**How the pressure can be chosen to give CoNi2S4 (spinel) a set volume per atom**

We now ask at which pressure the volume per atom of CoNi2S4 (spinel) reaches 13.44 Å³, to within 0.05 Å³, and we answer this with calculations using r2SCAN in the unnamed code. We should keep in mind that runs are possible only at 0, 4, 8 and 12 GPa.

We begin at 0 GPa, where the calculation yields 14.49 Å³. To correct a value that is too high, we use the fact that pressure lowers the volume per atom. It points to 4 GPa as the next setting, for which we find 14.09 Å³. If we draw a straight line through the last two results, it meets the target at roughly 10.5 GPa. We therefore run at 12 GPa, the closest setting available, and obtain 13.44 Å³. The result therefore lies close enough to the target of 13.44 Å³, and we stop after three runs.